Using PET-OMat-S in UPET 0.3.1, I looked for the biaxial strain in the (001) plane that brings the density of SiGeC (Imm2) to 4.41 g/cm³, to within 0.01 g/cm³. Keep in mind that we can run it at -2, -1, 0, +1 and +2 %, and at no other setting.

At 0 %, the first calculation gave 4.31 g/cm³. Up to now the value is too low. It is known that stretching a crystal usually lowers its density. Following that, the search moves on to -1 %, where the result is 4.35 g/cm³. A linear estimate from the last two runs gives about -2.5 %. The next run was therefore at -2 %, the nearest available setting, with a result of 4.40 g/cm³. This result is close enough to 4.41 g/cm³, so no further runs are needed. The search took three runs in total.

The runs described so far are listed below in the order they were made.

```
strain (%)  density (g/cm³)
0                      4.31
-1                     4.35
-2                     4.40
```